Calculations with HSE06 in Quantum ESPRESSO are used to find, among 11 crystals that contain bromine, a crystal with a band gap of 5.76 eV, within 0.10 eV. The candidates are treated one at a time. The crystal structures used in these calculations had previously been relaxed with PBEsol. The table below gives the mean atomic mass of the candidates, known before the search begins.

<table>
<tr><th>candidate</th><th>structure</th><th>mean atomic mass (u)</th></tr>
<tr><td>Na4Br3Cl</td><td>Pm-3m</td><td>46</td></tr>
<tr><td>KBr</td><td>rock salt</td><td>60</td></tr>
<tr><td>K2PdBr4</td><td>P4/mmm</td><td>72</td></tr>
<tr><td>K4BrCl3</td><td>Pm-3m</td><td>43</td></tr>
<tr><td>K4Br3Cl</td><td>Pm-3m</td><td>54</td></tr>
<tr><td>LaScBr4Cl2</td><td>Pm</td><td>72</td></tr>
<tr><td>KBrO3</td><td>P2_1/m</td><td>33</td></tr>
<tr><td>K2PdBrCl3</td><td>Amm2</td><td>53</td></tr>
<tr><td>BaIBr</td><td>half-Heusler</td><td>115</td></tr>
<tr><td>Sr2H2BrCl</td><td>P4mm</td><td>49</td></tr>
<tr><td>AgBr</td><td>rock salt</td><td>94</td></tr>
</table>

Earlier results for crystals that contain bromine show that those with a higher mean atomic mass mostly have a smaller band gap. This tendency guides the choice of candidates here.

The calculation for Sr2H2BrCl, taken first, gives 4.97 eV.

This value is too low, so a crystal with a lower mean atomic mass is considered next: KBrO3, whose mean atomic mass is 33 u. It gives 5.76 eV.

As this value is within the tolerance of the target, the search is concluded, and this crystal is the one sought.